Determination of the strain along [001] under uniaxial stress that yields a prescribed uniaxial stress in Si2Ge3Sn (I-4m2)

The aim is a uniaxial stress of -0.61 GPa for Si2Ge3Sn (I-4m2), with a tolerance of 0.06 GPa. The required strain along [001] under uniaxial stress is located by a series of GFN1-xTB calculations in tblite 0.8.0. The settings considered here are restricted to -1, -0.5, +0.5 and +1 %.

Starting at +1 %, the calculation gives 0.61 GPa. It is known that more stretching needs more tensile stress. With the current value too high, the calculation was therefore repeated at +0.5 %, which yielded 0.30 GPa. From a straight line through the two most recent results, the target is expected at about -0.97 %. The run is made at -1 %, the nearest available setting, and gives -0.59 GPa. With this value, the target of -0.61 GPa is met within the tolerance, so the search was ended after three runs.